**Finding a crystal with a given longitudinal speed of sound among crystals that contain phosphorus**

The aim was to find, among 10 crystals that contain phosphorus, a crystal with a longitudinal speed of sound of 9.0 km/s within 0.1 km/s. Calculations used PET-OMat-S in UPET, one candidate after another.

The table below lists the volume per atom of each candidate from earlier calculations.

```
candidate   structure  volume per atom (Å³)
GaP          wurtzite                  20.9
Al2In2As3P       Pmm2                  25.6
Ga6AsP5          C222                  21.3
GeSnAsP            Cm                  22.0
GaB4P5             Cm                  13.2
TaNb3As2P2         Cm                  16.9
MgAs2P2        P2_1/c                  22.0
SrZrPI            R3m                  27.5
Ca2PBr           R-3m                  27.5
Al3BiSbP         P3m1                  27.8
```

The choice of candidates followed a trend from earlier results for crystals that contain phosphorus. In these, the longitudinal speed of sound mostly falls as the volume per atom rises. We began with SrZrPI, which gives 3.8 km/s. To raise the result, we chose GaB4P5, whose volume per atom is smaller (13.2 Å³). This gives 9.0 km/s. This crystal meets the target of 9.0 km/s, and the search ends.